# Screening crystals of space group Cmmm that contain nickel for a specified Young's modulus

Which of 14 crystals of space group Cmmm that contain nickel has a Young's modulus of 119.5 GPa, within 8.0 GPa? We calculate the Young's modulus with MACE-MPA-0 in MACE 0.3.16, one candidate at a time. The starting point is the volume per atom of each candidate, which earlier calculations supply as follows.

<table>
<tr><th>candidate</th><th>volume per atom (Å³)</th></tr>
<tr><td>La2AlGa3Ni2</td><td>20.05</td></tr>
<tr><td>ZrTiNi4Si4</td><td>13.43</td></tr>
<tr><td>In3Ni2Ag</td><td>19.42</td></tr>
<tr><td>MnFe2Ni5</td><td>11.33</td></tr>
<tr><td>Co2NiPt</td><td>12.39</td></tr>
<tr><td>Ba3Ni</td><td>50.09</td></tr>
<tr><td>Al3Ni2Cu</td><td>12.28</td></tr>
<tr><td>CoNi2Pd</td><td>12.24</td></tr>
<tr><td>Fe5Ni</td><td>11.80</td></tr>
<tr><td>LaCo3Ni2</td><td>14.52</td></tr>
<tr><td>In3Ni2Au</td><td>19.40</td></tr>
<tr><td>LaNi2Pd3</td><td>17.31</td></tr>
<tr><td>Mn2FeNi9</td><td>11.34</td></tr>
<tr><td>CoNi2Ru</td><td>11.86</td></tr>
</table>

The choice of the next candidate follows a trend seen in earlier results for crystals of space group Cmmm that contain nickel: a larger volume per atom mostly comes with a lower Young's modulus.

The first candidate is Al3Ni2Cu, and its Young's modulus comes out as 151.1 GPa.

Since the result exceeds the target, the next candidate has a larger volume per atom. We take LaNi2Pd3 (17.31 Å³) and find 127.1 GPa.

This crystal matches the target 119.5 GPa and ends the search after two runs.